# Screening crystals that contain selenium for a chosen density

Aim: find which of 12 crystals that contain selenium reaches a density of 4.955 g/cm³, give or take 0.100 g/cm³. Method PBE+D3(BJ), program VASP 6.6.1, one crystal at a time.

I already have the mean atomic mass for each of them:

| candidate | structure | mean atomic mass (u) |
|---|---|---|
| BiSb3Te4SeS | Cm | 119.6 |
| Al4Se3S | Pm | 47.1 |
| GaSb3Te4Se2 | Pm | 110.3 |
| TaW3Se2S6 | Imm2 | 90.2 |
| GaIn3Te2Se2 | Cm | 103.4 |
| NbSnTe2Se2 | P2/m | 104.1 |
| ZrTiSe2S2 | P3m1 | 60.2 |
| Ga3Se2S | Cm | 66.5 |
| VW3SeS7 | P3m1 | 75.5 |
| Ga2InSe2S | Cm | 74.0 |
| Sc6TeSe5 | P3m1 | 66.0 |
| TaPt3Se8 | P2/m | 116.5 |

In earlier results for crystals that contain selenium, mean atomic masses and densities mostly rise together, a higher mean atomic mass with a higher density. That guides which candidate I try.

For NbSnTe2Se2, the first candidate, the density is 6.539 g/cm³. The result is too high. Next is VW3SeS7, with a mean atomic mass of 75.5 u, which is lower. It gives 7.163 g/cm³. For VW3SeS7 the value went the wrong way despite its mean atomic mass, so the rule of thumb does not hold every time. The search continues. Since the value is too high, I pick Al4Se3S, whose mean atomic mass is lower at 47.1 u. Result: 3.294 g/cm³. Drawing a straight line through the last two points, I expect the target near a mean atomic mass of 59.3 u. I take ZrTiSe2S2 (60.2 u) and get 4.740 g/cm³. The linear estimate from the last two results is a mean atomic mass of roughly 62.1 u. The closest remaining candidate is Sc6TeSe5, at 66.0 u. Result: 4.866 g/cm³. This is the crystal sought. Search finished after five runs.